**Selection by electron affinity within films that contain aluminium**

The aim of this search is to find which of 13 films that contain aluminium has an electron affinity of 3.68 eV, within 0.07 eV. The electron affinity is calculated for one candidate at a time with PBE in Quantum ESPRESSO 7.5. For each candidate, the band gap has been determined in earlier calculations. These values are as follows.

```
candidate             crystal structure                     film  band gap (eV)
Al4GaSbAs4(11-20)                   R3m                    4.1 Å           1.74
Al3Ga3Sb3As2P(10-10)               P31m                   18.8 Å           0.50
ScAlN2(11-20)                      R-3m                    9.2 Å           0.99
Al3Ga2As5(11-20)                    R3m                    8.1 Å           1.10
ScAl2GaN4(010)                       Cm                    8.1 Å           2.18
AlB2P3(11-20)                      P3m1                    6.8 Å           0.71
GaAlAs2(11-20)                        –  10 Å, As at the surface           0.84
InAlSb2(11-20)                      R3m                    6.8 Å           0.19
Al2GaP3(100)                      I-4m2                    3.9 Å           2.22
Al4C3(11-20)                       R-3m                    6.7 Å           1.45
AlGaAsN(11-20)                      R3m                    3.6 Å           2.03
Al6Sb2AsP3(100)                      C2                   12.3 Å           0.91
Al4InN5(10-10)                        –  14 Å, In at the surface           0.71
```

The choice among the candidates draws on earlier results for films that contain aluminium, in which those with a larger band gap mostly have a smaller electron affinity. The first candidate is AlB2P3(11-20), whose electron affinity comes out as 4.68 eV. The result lies above the target. Accordingly, Al4GaSbAs4(11-20) was selected, whose band gap of 1.74 eV is larger. Its calculation yielded 3.69 eV. This crystal is therefore the one sought, and the search is concluded after two runs.